The task is to pick from 11 crystals that contain tin one whose maximum zone-centre phonon frequency without LO shift is 453.66 cm⁻¹, to within 20.00 cm⁻¹. I run PET-OMAD-S calculations in UPET for one candidate after another.

For each candidate I already know the mean nearest-neighbour distance from earlier calculations:

```
candidate,mean nearest-neighbour distance (Å)
GeSn (C2/m),2.7307
Si5Sn2C (Cmm2),2.2007
Si2SnC3 (Cmc2_1),1.9346
Cu2ZnSnSe4 (I-42m),2.4164
Au2HgSnSe3S (Cm),2.4468
ScInSnC2 (P-4m2),2.3968
GeSnPb3C3 (R3m),2.3133
Si4GeSn (I-4m2),2.4113
CaLi2HfSn4 (P4/mmm),3.0697
BaSnO3 (cubic perovskite),2.2338
GeSn (Pmma),2.5872
```

Earlier results for crystals that contain tin show that those with a larger mean nearest-neighbour distance mostly have a lower maximum zone-centre phonon frequency without LO shift. I use this to choose the next candidate.

1. My first choice is CaLi2HfSn4, which gives 330.91 cm⁻¹.
2. The result is below the target. Next I try GeSn (C2/m), whose mean nearest-neighbour distance is smaller (2.7307 Å), and obtain 159.17 cm⁻¹.
3. The result for GeSn (C2/m) moved away from the target, against the rule of thumb. So the mean nearest-neighbour distance is not all that counts, and I continue the search. To bring the value up I need a smaller mean nearest-neighbour distance, so I calculate GeSnPb3C3 (2.3133 Å) and find 590.64 cm⁻¹.
4. The straight line through the last two results crosses the target at a mean nearest-neighbour distance of about 2.4458 Å. I therefore calculate Au2HgSnSe3S (2.4468 Å), which gives 305.44 cm⁻¹.
5. A straight line through the last two results puts the target at a mean nearest-neighbour distance of about 2.3774 Å. Of the crystals left, ScInSnC2 comes nearest (2.3968 Å), and it gives 462.59 cm⁻¹.

With 462.59 cm⁻¹, ScInSnC2 is close enough to 453.66 cm⁻¹. The search took five runs.